Finding the pressure that gives PtMo3 (Pm-3n) the lattice parameter a we want

Our goal here is a lattice parameter a of 4.9234 Å for PtMo3 (Pm-3n), within 0.0060 Å. We vary the pressure and calculate each setting with EAM in LAMMPS. We can only run calculations at 0, 5, 10 and 20 GPa, so those are the settings we have to work with.

At 0 GPa, our first calculation gives 5.0434 Å. Right now we are too high. Here the physics helps: pressure usually shortens the lattice parameters. That points us to 10 GPa, which gives 4.9823 Å. A straight line through our last two results says about 19.6 GPa. We pick 20 GPa, the setting nearest to it, and get 4.9274 Å. That is within the tolerance, so we stop here after three runs.